Picking one of the crystals of the CsCl type by its linear thermal expansion coefficient at 300 K

The search runs over 12 crystals of the CsCl type. The target linear thermal expansion coefficient at 300 K is 22.54 ×10⁻⁶/K, within 0.70 ×10⁻⁶/K. One candidate at a time gets a PBEsol calculation in VASP.

First, the known values. Earlier calculations give each candidate's shear modulus, as listed here.

| candidate | shear modulus (GPa) |
|---|---|
| VMo | 77.28 |
| BeCu | 75.76 |
| LuPd | 41.71 |
| BaSr | 6.13 |
| VW | 70.09 |
| ScPd | 42.23 |
| VCr | 59.96 |
| WMo | 142.20 |
| RbBr | 9.87 |
| SrTl | 17.63 |
| ScNi | 50.29 |
| YAl | 38.93 |

Earlier results give us a hint for crystals of the CsCl type. Those with a higher shear modulus mostly have a smaller linear thermal expansion coefficient at 300 K. We let this guide the choice.

First up is YAl, which gives 12.51 ×10⁻⁶/K. Below target. We go to BaSr, with its lower shear modulus of 6.13 GPa, and get 22.70 ×10⁻⁶/K. This is close enough to 22.54 ×10⁻⁶/K. So this crystal is the one we wanted.